The question addressed is which of 9 films with (010) faces has a band gap of 0.529 eV, within 0.100 eV. The band gap is calculated one candidate at a time with r2SCAN in VASP.

Values of mean nearest-neighbour distance from earlier calculations are given below for each candidate.

| candidate | crystal structure | film | mean nearest-neighbour distance (Å) |
|---|---|---|---|
| ZrWSi2(010) | Pmc2_1 | 10.0 Å | 2.49 |
| Ag2SO4(010) | Fddd | 14.2 Å | 1.73 |
| Pb4Te2SeS(010) | C2/m | 11.0 Å | 2.95 |
| TaNbO5(010) | P2_1/m | 7.7 Å | 1.86 |
| GaAlSb2(010) | Pmc2_1 | 22.5 Å | 2.65 |
| Ga3In2As5(010) | Cm | 8.2 Å | 2.48 |
| NiRuSiGe(010) | Pmn2_1 | 5.5 Å | 2.36 |
| Na2SeO4(010) | Fddd | 12.9 Å | 1.84 |
| ZnCdO2(010) | Cm | 8.5 Å | 1.99 |

In choosing candidates, use is made of earlier results for films with (010) faces, in which a smaller band gap was mostly found where the mean nearest-neighbour distance was larger.

1. A first calculation was made for GaAlSb2(010), giving 0.787 eV.
2. The last result lies above the target, which points to a crystal with a larger mean nearest-neighbour distance. Pb4Te2SeS(010), at 2.95 Å, produces 0.476 eV.

The target of 0.529 eV is met by this crystal, so the search is ended here.